Screening crystals of four elements for a target effective hole mass

We search 12 crystals of four elements for an effective hole mass of 1.52 mₑ, allowing 0.10 mₑ. The candidates are calculated one after another with PBE, using VASP.

For each candidate the minimum direct gap is already known from earlier calculations:

```
candidate	structure	minimum direct gap (eV)
NaLuTi2O6	Amm2	2.959
Mg2ZnGeO4	P4mm	1.731
CsLuTi2O6	Amm2	3.302
AlGaInP3	Imm2	1.358
MoGeH2O6	R-3	1.754
B4Sb2AsP	Pm	0.583
Nb2VSbO10	Pm	1.191
Y2GaInO6	P-6m2	2.472
NaSnBr2Cl	P4/mmm	0.497
AlGa4InN6	Cm	1.529
BaZrAl2O6	I-42m	3.006
Y3Al2BN6	P3m1	1.893
```

Among crystals of four elements, a larger minimum direct gap mostly goes with a larger effective hole mass, according to earlier results. We use this to choose the next candidate.

We begin with B4Sb2AsP. Its effective hole mass comes out as 0.25 mₑ.

This is too low, so the next candidate should have a larger minimum direct gap: Mg2ZnGeO4, with 1.731 eV. It gives 1.54 mₑ.

This is the crystal we were looking for, so the search ends here.